**Selecting from crystals that contain iridium by density**

Sought is the one among 11 crystals that contain iridium whose density equals 8.10 g/cm³ within 0.40 g/cm³. Each candidate is calculated in turn with MS2 using VASP 6.6.1. For each candidate, the table gives the known mean atomic mass.

```
candidate	structure	mean atomic mass (u)
AlIr	CsCl type	109.6
Al2CoIr	I4/mmm	76.3
Co2AgIr	P4/mmm	104.5
Ir3Mo	Cu3Au type	168.2
IrSi	CsCl type	110.2
VIr3	Cu3Au type	156.9
TaCo2Ir	P4/mmm	122.8
LiIn2Ir	Heusler	107.2
YIr2	cubic Laves	157.8
IrSn2	fluorite	143.2
Al2Ir	antifluorite	82.1
```

In earlier results for crystals that contain iridium, those with a higher mean atomic mass were mostly the ones with a higher density. This is used to pick the next candidate.

For LiIn2Ir, the first candidate, the result is 10.69 g/cm³. For Al2Ir, chosen for its lower mean atomic mass of 82.1 u after a result that was too high, the calculation gives 8.19 g/cm³. This is the crystal that was looked for, and the search ends here.